**Which of the crystals that contain boron has the wanted formation energy**

Using PET-OMAD-S in UPET, we calculate the formation energy of 13 crystals that contain boron one by one until a value of -0.93 eV/atom, within 0.04 eV/atom, is found. For each candidate, the volume per atom is already known from earlier calculations, and we list it below.

```
candidate           volume per atom (Å³)
Ti3AlB (Pm-3m)                     15.20
LaB2C2 (P4/mbm)                    11.45
B4Sb2AsP (R3m)                     15.13
B5Sb4As (R3m)                      16.97
Ga2BSbAs2 (P3m1)                   21.04
B4AsN3 (Pmm2)                       7.50
Al5BPN5 (P3m1)                     10.77
GaB2N3 (Imm2)                       7.40
ScAl2BSb4 (P3m1)                   26.94
ZrB12 (Fm-3m)                       7.69
Sc2In2BN5 (R3m)                    10.58
AlIn5B2P8 (Pm)                     20.77
AlIn4BBi4P2 (C222)                 29.26
```

The search is guided by a trend seen in earlier results for crystals that contain boron, namely that those with a larger volume per atom mostly also have a higher formation energy.

Starting with Ti3AlB, we obtain a formation energy of -0.40 eV/atom.

Too high. Following the rule of thumb, we move to a smaller volume per atom and calculate GaB2N3 (7.40 Å³), which gives -0.91 eV/atom.

This crystal therefore meets the target of -0.93 eV/atom within the tolerance, and the search ends after two runs.